**Finding which of the films with (11-20) faces that contain selenium reach a wanted minimum direct gap**

A minimum direct gap of 0.81 eV, within 0.08 eV, is the target. The 12 candidates are films with (11-20) faces that contain selenium, and each is calculated individually with PBEsol in VASP. For each candidate, the mean nearest-neighbour distance is available from earlier calculations. The table that follows gives these values.

```json
[
  {"candidate": "Cd3Se2S(11-20)", "crystal structure": "P-3m1", "film": "7.9 Å", "mean nearest-neighbour distance (Å)": 2.568},
  {"candidate": "MgZn2Se3(11-20)", "crystal structure": "P3m1", "film": "4.1 Å", "mean nearest-neighbour distance (Å)": 2.388},
  {"candidate": "SnPbSe2(11-20)", "crystal structure": "R-3m", "film": "8.5 Å", "mean nearest-neighbour distance (Å)": 2.786},
  {"candidate": "ZnCdSeS(11-20)", "crystal structure": "P3m1", "film": "6.1 Å", "mean nearest-neighbour distance (Å)": 2.358},
  {"candidate": "MgHgTeSe(11-20)", "crystal structure": "P3m1", "film": "6.7 Å", "mean nearest-neighbour distance (Å)": 2.610},
  {"candidate": "CdSe(11-20)", "crystal structure": "wurtzite", "film": "6.5 Å", "mean nearest-neighbour distance (Å)": 2.589},
  {"candidate": "ZnBeCdSe3(11-20)", "crystal structure": "P3m1", "film": "7.9 Å", "mean nearest-neighbour distance (Å)": 2.333},
  {"candidate": "SnPbTeSe(11-20)", "crystal structure": "R3m", "film": "8.8 Å", "mean nearest-neighbour distance (Å)": 2.843},
  {"candidate": "Sn2SeS(11-20)", "crystal structure": "R-3m", "film": "4.1 Å", "mean nearest-neighbour distance (Å)": 2.652},
  {"candidate": "MgZnSe2(11-20)", "crystal structure": "P3m1", "film": "8.2 Å", "mean nearest-neighbour distance (Å)": 2.434},
  {"candidate": "MgBeSe2(11-20)", "crystal structure": "P3m1", "film": "11.6 Å", "mean nearest-neighbour distance (Å)": 2.287},
  {"candidate": "InCuSe2(11-20)", "crystal structure": "R3m", "film": "6.1 Å", "mean nearest-neighbour distance (Å)": 2.413}
]
```

Earlier results for films with (11-20) faces that contain selenium show that those with a larger mean nearest-neighbour distance mostly have a smaller minimum direct gap. This guides the choice of candidates.

1. Beginning with CdSe(11-20), the calculated minimum direct gap is 1.76 eV.
2. Since the result is too high, SnPbSe2(11-20) is chosen next for its larger mean nearest-neighbour distance of 2.786 Å. It yields 0.80 eV.

This crystal is therefore the one that was sought.